The aim is to find the uniaxial strain along z at which KTaO3 (cubic perovskite) has a pressure of -2.5 GPa, to within 0.2 GPa. Runs are made with LDA in the unnamed plane-wave code. Only the following settings can be run: +0.6, +1.2, +1.8 and +2.4 %.

Run 1 is at +1.8 %. It gives -3.6 GPa. Current value: too low. Because stretching a crystal lowers the pressure in it, the search moves toward +1.2 %. Result: -2.5 GPa. That is within tolerance: +1.2 % gives -2.5 GPa, after two runs in all.